Calculations with PBE in CP2K are used to find the biaxial strain in the (100) plane at which Ti2CN (P4/mmm) has a Fermi velocity of 5.856 ×10⁵ m/s, within 0.008 ×10⁵ m/s. Only the settings 0, +0.5, +1 and +1.5 % are available for runs.

The initial calculation is performed at 0 % and yields 5.913 ×10⁵ m/s. The first run was made at one end of the available settings, and its value was too high. Only settings on one side remain, so +0.5 % was run next. It gave 5.879 ×10⁵ m/s. A straight line through the last two runs reaches the target at about +0.84 %. The nearest available setting, +1 %, gives 5.840 ×10⁵ m/s. No setting gives a result within the tolerance. The target of 5.856 ×10⁵ m/s lies between the results for the neighbouring settings +0.5 % and +1 %, but neither is close enough. The closest is +1 %, with 5.840 ×10⁵ m/s. A straight line between the two results reaches 5.856 ×10⁵ m/s at about +0.79 %.

The runs described above are collected in the following table in chronological order.

```
strain (%)  mean Fermi velocity (×10⁵ m/s)
0                                    5.913
0.5                                  5.879
1                                    5.840
```